For MgSnN2 (R3m), we are looking for the biaxial strain in the (11-20) plane that gives a density of 4.98 g/cm³ within 0.01 g/cm³. Each run is a PBEsol calculation in VASP. Runs are only possible at 0, +1, +2 and +3 %.

At 0 %, the starting point, the result is 5.05 g/cm³. Our current value is too high, and stretching a crystal usually lowers its density. That tells us which side to search, so the next setting was +2 %, giving 4.91 g/cm³. Following a straight line through the last two runs, the target should be near +1.0 %. At +1 %, the nearest setting available, we get 4.98 g/cm³. That result falls inside the tolerance, which completes the search.